Finding the biaxial strain in the (10-10) plane that gives NiPd (WC type) a chosen mean nearest-neighbour distance

For NiPd (WC type), we search for the biaxial strain in the (10-10) plane at which the mean nearest-neighbour distance equals 2.6035 Å within 0.0020 Å. All runs use PBEsol in GPAW 26.7.0. Only 0, +0.75, +1.5 and +2.25 % are available as settings for the runs.

We begin with 0 %. The result is 2.5914 Å.

The current result is too low. We use the fact that stretching a crystal usually moves its atoms apart and choose +0.75 % as the next setting. This run gives 2.6023 Å. This matches the target 2.6035 Å within the tolerance, so no further run is needed. The search uses two runs.